Which of the crystals of space group R-3m has the wanted elastic constant C33: work so far

This search covers 14 crystals of space group R-3m. The aim is an elastic constant C33 of 185 GPa, with a tolerance of 10 GPa, and the elastic constant C33 is computed with PET-OMat-S in UPET 0.3.1 for one candidate at a time.

Earlier calculations already give the mean nearest-neighbour distance for every candidate. These values are collected here.

```
candidate,mean nearest-neighbour distance (Å)
V2PN,2.147
Zr2Nb2CrC5,2.239
HfTi2V2N5,2.117
Mn2InNi4Sb,2.591
FeCo2Ni,2.493
Hf2Ti4C5,2.127
Li3PdRu3O8,2.082
LiAl2AuPd4,2.586
Al2CO,1.969
Al4Ni2AgRu,2.529
GaTlFe2Co4,2.443
LaTaP2Cl2,2.613
K4CdAs2,3.029
Ge2SeS,2.764
```

We let earlier results guide the search. For crystals of space group R-3m, those with a larger mean nearest-neighbour distance have mostly shown a lower elastic constant C33.

We started with V2PN, which gives 321 GPa. The target lies lower, so we went to a crystal with a larger mean nearest-neighbour distance: FeCo2Ni, at 2.493 Å, which gives 267 GPa. A straight line through the last two results puts the target at a mean nearest-neighbour distance of about 3.018 Å. Of the remaining candidates, K4CdAs2 (3.029 Å) comes nearest, and it gives 32 GPa. From a linear estimate through the last two points, the target corresponds to a mean nearest-neighbour distance near 2.680 Å. The closest candidate left is LaTaP2Cl2, at 2.613 Å, which yields 72 GPa. The target lies higher, so we went to a crystal with a smaller mean nearest-neighbour distance: Al4Ni2AgRu, at 2.529 Å, which gives 226 GPa. Drawing a straight line through the last two results, we expect the target at a mean nearest-neighbour distance of roughly 2.551 Å. LiAl2AuPd4, with 2.586 Å, is the nearest remaining candidate and gives 159 GPa. The search has ended without a match. Taken together, the results so far and the rule that guided the search place the wanted crystal at mean nearest-neighbour distance between 2.529 Å and 2.586 Å, but none of the untried candidates falls in that range. The nearest result came from LiAl2AuPd4, at 159 GPa.